For Mo (bcc), the share of Mo replaced by W giving a bulk modulus of 325.9 GPa (within 2.0 GPa) is determined by a series of SG4 runs in VASP 6.6.1. Calculations are available for 0, 25, 50, 75 and 100 % only.

A first run at 0 % gives 281.3 GPa. The first run was made at the extreme setting and gave a value that is too low, so only settings on one side remain. The next run, at 25 %, gives 291.6 GPa. The setting is moved on in the same direction to 50 %, as the last step was too short. The result is 304.1 GPa. From the last two runs, a straight line suggests about 94 %. The closest setting available is 100 %, which yields 327.1 GPa. This result lies within the tolerance, so no further runs are made.